Calculations with SevenNet-l3i5 in SevenNet are used to find, among 11 crystals of space group R-3, one whose volume per atom is 12.26 Å³ within 0.20 Å³. Candidates are taken one at a time.

The table below gives the known mean atomic mass of each candidate.

| candidate | mean atomic mass (u) |
|---|---|
| SiGe3O8 | 31 |
| LiAsO3 | 26 |
| Lu3GaO6 | 69 |
| LiBiO3 | 53 |
| GaInO3 | 47 |
| K2LiOs2O6 | 51 |
| AlRuBi2O6 | 64 |
| Sr2TaBiO6 | 66 |
| CdTiO3 | 42 |
| Co6Ir | 78 |
| TiNiO3 | 31 |

In earlier results for crystals of space group R-3, a larger volume per atom was mostly found where the mean atomic mass was higher. This relation, limited to crystals of space group R-3, is used to select candidates. The first calculation, for Sr2TaBiO6, yields 15.26 Å³. This is too high, so the next candidate has a lower mean atomic mass: CdTiO3, with 42 u. It gives 12.27 Å³. This is the crystal sought, as its value is close enough to 12.26 Å³.